Screening crystals of space group Pn-3m for a given value of elastic constant C12

One candidate at a time, PET-MAD-S 1.6 calculations in UPET give the elastic constant C12 of 10 crystals of space group Pn-3m, with the aim of reaching 81 GPa within 3 GPa.

For each candidate, the volume per atom is already known from earlier calculations and is given below.

```
candidate  volume per atom (Å³)
Hg3Bi2                    34.36
Hg3As2                    27.19
In2O                      20.65
Cu2O                      12.72
Hg3P2                     24.75
Na2O                      20.50
Ag2O                      18.02
Ag2S                      26.62
Au2O                      17.64
Au2S                      24.81
```

Since earlier results for crystals of space group Pn-3m show that those with a larger volume per atom mostly have a lower elastic constant C12, the volume per atom of each candidate offered a guide to where its elastic constant C12 would lie.

1. The first result is that of Ag2S: 48 GPa.
2. The result is too low. Turning to a smaller volume per atom, the next candidate is Na2O (20.50 Å³), which gives 35 GPa.
3. With Na2O, the result moved in the wrong direction, so the volume per atom does not fully determine the outcome. The search continues from here. With the value too low, a candidate with a smaller volume per atom follows. Cu2O, whose volume per atom is 12.72 Å³, gives 119 GPa.
4. According to a straight line through the last two results, a volume per atom of about 16.24 Å³ should meet the target. The closest of the remaining crystals is Au2O, with 17.64 Å³, which gives 107 GPa.
5. The result lies above the target. The next candidate therefore has a larger volume per atom: Ag2O, at 18.02 Å³, which gives 80 GPa.

This crystal is the one that was looked for, and the search ends after five runs.